The aim of this numerical experiment is to find the biaxial strain in the (110) plane at which the minimum direct gap of GaP (zinc blende) reaches 1.32 eV, within 0.03 eV, using LDA calculations in CP2K. Runs are available at -2, -1, 0, +1 and +2 % and at no other setting.

We begin at 0 %, where the calculation yields 1.75 eV. Because the value is too high and the direction of the change is not yet known, a second calculation is carried out at -2 %, giving 1.83 eV.

The direction of the last step proved wrong, so a run on the other side, at +2 %, follows. It gives 1.33 eV. That is close enough to the target, so the search stops at this point, having taken three runs.